Target: a Young's modulus of 79.3 GPa, within 1.0 GPa, among 9 crystals of space group R3m. Candidates are computed one by one using Stillinger-Weber in LAMMPS 22 Jul 2025.

Below are the volumes per atom of the candidates, as found in earlier calculations.

```
candidate     volume per atom (Å³)
Cd5TeS4                      26.46
ZnCd7Te4S4                   28.20
Zn8TeSe7                     23.59
Zn2Hg6Te6SeS                 30.36
Zn4CdTeS4                    22.63
Cd5Te2SeS2                   28.82
Cd2SeS                       26.23
Zn5SeS4                      20.43
Zn5Hg2SeS6                   21.59
```

Following earlier results for crystals of space group R3m, in which a larger volume per atom mostly came with a lower Young's modulus, the choice is made accordingly.

1. First up is Zn2Hg6Te6SeS: 44.5 GPa.
2. Since the value is too low, we pick Zn8TeSe7 with its smaller volume per atom (23.59 Å³) and obtain 79.7 GPa.

The result is within tolerance, so this is the crystal sought, and the search ends after two runs.